Here it is shown how one of 12 crystals that contain nitrogen can be found with a minimum direct gap within 0.090 eV of 0.593 eV. Each calculation is made with PBE in GPAW 26.7.0 and covers a single candidate. For the relaxation of the crystal structures, which was done before these calculations, rev-vdW-DF2 had been used.

For all candidates, the mean atomic mass is known in advance. It is given in the table below.

| candidate | mean atomic mass (u) |
|---|---|
| MoSiN2Cl4 (Amm2) | 36.73 |
| Ge2NF (Pmn2_1) | 44.57 |
| CuBiNCl (R3m) | 80.50 |
| MoSiBr4N2 (Amm2) | 58.96 |
| AuBiNCl (R3m) | 113.85 |
| AlBN2 (P-6m2) | 16.45 |
| Ge2IN (Pmn2_1) | 71.54 |
| Al3GaB2N6 (Cm) | 21.36 |
| AgBiNCl (R3m) | 91.58 |
| BN (Fmm2) | 12.41 |
| MoSiN2F4 (Amm2) | 28.51 |
| InAlN2 (Pmma) | 42.45 |

The choice of candidates can be guided by earlier results for crystals that contain nitrogen. In those, the minimum direct gap was mostly smaller when the mean atomic mass was higher.

A value of 4.501 eV is obtained for BN, the first candidate. The value is too high. The next candidate is therefore AuBiNCl, whose mean atomic mass of 113.85 u is higher, and 0.624 eV is found for it. The crystal that was sought has thus been found.